The Fermi velocity is calculated with r2SCAN in VASP for one candidate at a time, until one of 12 crystals of the NiAs type gives 5.36 ×10⁵ m/s within 0.20 ×10⁵ m/s. The calculations were based on structures previously relaxed with PBEsol.

The candidates are listed with their known mean atomic mass.

```json
[
  {"candidate": "CrSe", "mean atomic mass (u)": 65.48},
  {"candidate": "CoSn", "mean atomic mass (u)": 88.82},
  {"candidate": "VN", "mean atomic mass (u)": 32.47},
  {"candidate": "PdS", "mean atomic mass (u)": 69.24},
  {"candidate": "FeTe", "mean atomic mass (u)": 91.72},
  {"candidate": "CoCu", "mean atomic mass (u)": 61.24},
  {"candidate": "TiN", "mean atomic mass (u)": 30.94},
  {"candidate": "VP", "mean atomic mass (u)": 40.96},
  {"candidate": "TiSe", "mean atomic mass (u)": 63.42},
  {"candidate": "PdSb", "mean atomic mass (u)": 114.09},
  {"candidate": "ZnTe", "mean atomic mass (u)": 96.49},
  {"candidate": "SbTe", "mean atomic mass (u)": 124.68}
]
```

In choosing among the candidates, use is made of the observation that, for crystals of the NiAs type, a higher mean atomic mass mostly goes with a higher Fermi velocity.

VP is calculated first, giving 2.45 ×10⁵ m/s.

Since the value is too low, PdS is calculated next for its higher mean atomic mass of 69.24 u. The result is 3.62 ×10⁵ m/s.

A straight line through the last two points meets the target at a mean atomic mass of about 111.30 u. The nearest remaining crystal is PdSb (114.09 u), which gives 8.70 ×10⁵ m/s.

From a straight line through the two latest results, a mean atomic mass of about 84.60 u is expected. Of the remaining crystals, CoSn (88.82 u) is nearest, giving 3.66 ×10⁵ m/s.

A linear estimate from the last two results places the target near a mean atomic mass of 97.34 u. The closest remaining candidate, ZnTe at 96.49 u, yields 5.48 ×10⁵ m/s.

This crystal is therefore the one that was sought, and the search ends.